## A target effective electron mass among crystals of four elements

The aim is to find which of 11 crystals of four elements has an effective electron mass of 0.419 mₑ, within 0.030 mₑ. The effective electron mass is calculated for one candidate at a time with PBEsol in GPAW 26.7.0. Earlier calculations provide the band gap of each candidate, as listed below.

| candidate | band gap (eV) |
|---|---|
| Ba4NaBi3O (I4/mcm) | 0.3 |
| Mg2Zn2Te3S (Pm) | 0.5 |
| Ti2GeSnO8 (R3m) | 3.7 |
| Cs2NaGaCl6 (P4/mmm) | 0.8 |
| BaHfSb2O8 (P-3m1) | 2.5 |
| BaSrTi2O6 (P4/mmm) | 1.8 |
| ScInSi2O7 (C2/m) | 3.6 |
| RbKMn2F6 (Fm-3m) | 1.1 |
| ZrHf2TiO8 (C222) | 3.0 |
| BaSrCa2F8 (P2/m) | 6.5 |
| Cs2Ge2BrCl5 (Cmmm) | 0.5 |

For crystals of four elements, earlier results show that a larger band gap mostly goes with a larger effective electron mass, and the choice of candidates followed this trend.

Starting with Cs2NaGaCl6, the calculated effective electron mass is 0.606 mₑ. The result is above the target, so we choose a crystal with a smaller band gap, namely Ba4NaBi3O (0.3 eV). It gives 0.426 mₑ. The result matches the target of 0.419 mₑ within the tolerance, so this crystal is the one sought.